### Number of layers needed for a chosen minimum direct gap in GaSe (R3m)

Goal: find the number of layers that gives GaSe (R3m) a minimum direct gap of 2.2 eV, to within 0.1 eV. Each run is a PBE+D3(BJ) calculation in GPAW 26.7.0. We can only run the calculations at 1, 2, 3 and 4 layers.

At 3 layers, the first run gives 1.3 eV. That is too low. We need a second point to see the trend and choose 2 layers. The result is 1.6 eV. Right direction, but too short. We continue to 1 layer and get 2.2 eV. This lies within the tolerance of the target. The search took three runs.

All runs described above are listed here in order.

| layers | minimum direct gap (eV) |
|---|---|
| 3 | 1.3 |
| 2 | 1.6 |
| 1 | 2.2 |